The task is to identify which of 15 films that contain oxygen has an electron affinity within 0.20 eV of 6.32 eV, calculating the electron affinity with PBE in Quantum ESPRESSO for one candidate at a time. Crystal structures were taken from earlier PBEsol relaxations.

Values of band gap from earlier calculations are available for all candidates and are shown in the following table.

```
candidate         crystal structure                     film  band gap (eV)
MgCd2O3(11-20)                 P3m1                    6.9 Å          1.125
Sc2O3(0001)                   P-3m1                   16.7 Å          3.746
Si2Ge2PN3O2(100)                  –   10 Å, P at the surface          1.965
Si2SO3(0001)                      –    7 Å, S at the surface          2.937
Zr2SO3(100)                       –   10 Å, S at the surface          1.402
GeO2(001)                    rutile                    4.3 Å          0.600
CdO(110)                zinc blende                    7.2 Å          0.621
YGa3O6(0001)                      –    9 Å, Y at the surface          1.323
HfSiO4(110)                I4_1/amd                    9.3 Å          4.585
In2O3(0001)                       –  10 Å, In at the surface          1.512
SiGeO4(001)                 P-42_1m                   16.7 Å          1.007
Si4AsN3O2(110)                    –   9 Å, As at the surface          0.880
NbCoO4(100)                    C2/m                   11.5 Å          0.155
AlCoO3(10-11)                   R-3                    7.9 Å          0.201
Al2O3(0001)                    R-3c                    8.7 Å          4.846
```

Among films that contain oxygen, a larger band gap has mostly gone with a smaller electron affinity in earlier results, and the search uses this as a guide.

Candidate 1, NbCoO4(100), yields 6.67 eV. That is too high, so a crystal with a larger band gap comes next: GeO2(001), with a band gap of 0.600 eV. It gives 6.24 eV. This crystal fits the requirement within the tolerance, which completes the search after two runs.